Among 8 crystals of space group I-42d that contain phosphorus, the one with a band gap of 1.350 eV, within 0.050 eV, is sought. The band gap is calculated for one candidate at a time with WC in FLEUR. Structural relaxation was carried out with r2SCAN before the calculations reported here. The candidates are listed below together with their mean atomic masses, which are known in advance.

\begin{tabular}{lr}
\hline
candidate & mean atomic mass (u) \\
\hline
MgGeP2 & 39.72 \\
In2AsP & 83.88 \\
GePbP2 & 85.44 \\
CdGeP2 & 61.75 \\
GaAlP2 & 39.66 \\
ZnGeP2 & 49.99 \\
MgSiP2 & 28.58 \\
CdSiP2 & 50.61 \\
\hline
\end{tabular}

In earlier results for crystals of space group I-42d that contain phosphorus, the mean atomic mass and the band gap mostly change in opposite directions. This relation, limited to crystals of space group I-42d that contain phosphorus, served as a guide in the search.

The calculation for CdSiP2, chosen as the first candidate, gives 1.256 eV. This result is too low, so a crystal with a lower mean atomic mass is taken next: MgGeP2, with a mean atomic mass of 39.72 u. It gives 1.335 eV. This is within the tolerance of the target, 1.350 eV, and this crystal is therefore identified as the one sought. The search ended after two runs.